We have 10 crystals of space group P6_3/mmc and want the one whose maximum zone-centre phonon frequency without LO shift is 152.28 cm⁻¹, give or take 20.00 cm⁻¹. Each candidate is calculated separately with LDA in the unnamed plane-wave code. For each candidate, the mean nearest-neighbour distance is known from earlier work. The table lists them.

<table>
<tr><th>candidate</th><th>mean nearest-neighbour distance (Å)</th></tr>
<tr><td>Au</td><td>2.8450</td></tr>
<tr><td>Na2MgHg</td><td>2.9638</td></tr>
<tr><td>BaZrS3</td><td>2.6875</td></tr>
<tr><td>InCuO2</td><td>1.8870</td></tr>
<tr><td>PbSbS2</td><td>2.7206</td></tr>
<tr><td>AlCuS2</td><td>2.1684</td></tr>
<tr><td>LiGaO2</td><td>1.8010</td></tr>
<tr><td>Cu</td><td>2.4875</td></tr>
<tr><td>MoSe2</td><td>2.5029</td></tr>
<tr><td>Ru3Ge</td><td>2.6084</td></tr>
</table>

Among crystals of space group P6_3/mmc, a larger mean nearest-neighbour distance has mostly gone together with a lower maximum zone-centre phonon frequency without LO shift in earlier results, and we can use that to pick candidates. First up is MoSe2, with a maximum zone-centre phonon frequency without LO shift of 356.90 cm⁻¹. To bring the value down, the next candidate needs a larger mean nearest-neighbour distance. That is Au, with 2.8450 Å, which gives 155.30 cm⁻¹. So this crystal is the one, found after two runs.